# Choice of biaxial strain in the (001) plane for a target band gap of CsCaI2Br (Pmmm)

We search for the biaxial strain in the (001) plane that brings the band gap of CsCaI2Br (Pmmm) to 4.28 eV, within 0.01 eV, using r2SCAN calculations in Quantum ESPRESSO 7.5. Before the calculations, each structure was relaxed with PBEsol. Runs can be made at -2, -1, 0, +1 and +2 % and at no other settings.

At 0 %, the first run yields 4.33 eV. This lies above the target. To find the direction, a second run is made at -1 %, which gives 4.36 eV. Fitting a straight line to the last two runs puts the target near +1.7 %. At +2 %, the nearest available setting, the result is 4.21 eV. By linear estimate from the last two runs, the target lies at about +0.6 %. The run at +1 %, the nearest setting available, gives 4.28 eV. With the target of 4.28 eV met within tolerance, no further run is needed. The search took four runs.